### On the strain along [11-20] under uniaxial stress required for a given uniaxial stress in Ga2In3P5 (R3m)

Using tblite and GFN1-xTB, a series of runs was performed on Ga2In3P5 (R3m) to locate the strain along [11-20] under uniaxial stress at which its uniaxial stress equals -0.65 GPa within 0.10 GPa. Only the following settings can be computed: -1.5, -0.75, +0.75 and +1.5 %.

A first calculation at -1.5 % gives a value of -1.26 GPa. The result up to this point is too low. Given that more stretching needs more tensile stress, the setting -0.75 % is taken next, and it gives -0.62 GPa. This result is close enough to the target, within the stated tolerance, and the search ends at this point. If the results are interpolated, the exact value of -0.65 GPa is expected at about -0.785 %.